### Locating the share of C replaced by Ge at which SnC (zinc blende) attains a given density

To establish the share of C replaced by Ge that gives SnC (zinc blende) a density of 5.9 g/cm³ (tolerance 0.1 g/cm³), a series of PBE calculations was performed with GPAW. Runs are available at 0, 25, 50, 75 and 100 % and at no other settings.

At 75 %, the initial run gave a value of 5.6 g/cm³. The result lies below the target. To establish the trend, a second point was calculated at 25 %, giving 6.3 g/cm³.

The last two results, joined by a straight line, point to about 54 %. A calculation at the nearest available setting, 50 %, gave 5.9 g/cm³. With this value inside the tolerance, the search was concluded.